Our goal is an effective hole mass of 3.0 mₑ, within 0.1 mₑ, among 11 crystals of space group P321. We run PBEsol in VASP on one candidate at a time. Here are the minimum direct gaps of the candidates, all from earlier calculations.

| candidate | minimum direct gap (eV) |
|---|---|
| Ba3TaGa3Si2O14 | 3.90 |
| Sr3TaIn3Si2O14 | 3.01 |
| SnCO4 | 0.91 |
| Cs3Sb2Cl9 | 2.22 |
| K3Sb2Cl9 | 2.57 |
| CaH12Br2O6 | 4.15 |
| Rb3Sb2Cl9 | 2.36 |
| Mg4Ta2O9 | 1.13 |
| Ba3NbGa3Si2O14 | 3.63 |
| GeSnO4 | 2.27 |
| CaH12Cl2O6 | 5.07 |

We can use a trend from earlier results here. For crystals of space group P321, those with a larger minimum direct gap mostly also have a larger effective hole mass. For SnCO4, the first crystal we try, the result is 0.5 mₑ. Since the result is too low, the next candidate should have a larger minimum direct gap. We take Ba3TaGa3Si2O14 (3.90 eV) and get 3.0 mₑ. That matches the target within the tolerance, and the search ends with this crystal.